The goal is a band gap of 1.119 eV, within 0.080 eV. There are 11 crystals that contain indium to choose from, and each is calculated with PBE0 in PySCF 2.15.1 only when needed. The crystal structures were relaxed beforehand with LDA, a different method from the one used for these values. Known in advance is the mean atomic mass of each candidate, as listed here:

| candidate | mean atomic mass (u) |
|---|---|
| Sc2AlInN4 (Pmm2) | 35.97 |
| In2AsP (Pmn2_1) | 83.88 |
| GaIn3As4 (P-43m) | 89.23 |
| InAs (wurtzite) | 94.87 |
| AlIn3As4 (Cm) | 83.89 |
| ScInN2 (Pmmn) | 46.95 |
| In3BN4 (P3m1) | 51.41 |
| GaInAs2 (P-4m2) | 83.60 |
| In4SbP3 (P-43m) | 84.25 |
| InAs (zinc blende) | 94.87 |
| Ga3InAs4 (P-43m) | 77.96 |

For crystals that contain indium, the mean atomic mass and the band gap mostly move in opposite directions in earlier results, with a higher mean atomic mass going with a smaller band gap. The choice below follows this.

First, In4SbP3 is calculated, giving 1.431 eV. Too high. A higher mean atomic mass is needed, so InAs (wurtzite) (94.87 u) is next, giving 1.104 eV. The search among the candidates therefore ends with this crystal, whose result lies within the tolerance.